**Finding the pressure that gives CdTe (zinc blende) a set band gap**

At which pressure does the band gap of CdTe (zinc blende) reach 2.42 eV, within 0.02 eV? PBE0 calculations in PySCF 2.15.1 answer this. All crystal structures had been relaxed with PBEsol before these calculations. Runs can be done only at 0, 1, 2 and 4 GPa.

Starting point: 2 GPa, giving 2.26 eV. The result is below the target, and the direction to move is not yet known. A run at 0 GPa gives 2.08 eV. A straight line through the last two results points to roughly 3.8 GPa. We take 4 GPa, the nearest setting available, and get 2.41 eV. The result is close enough to 2.42 eV, and the search ends here.

For reference, the following table collects the runs described above in the order in which they were made.

| pressure (GPa) | band gap (eV) |
|---|---|
| 2 | 2.26 |
| 0 | 2.08 |
| 4 | 2.41 |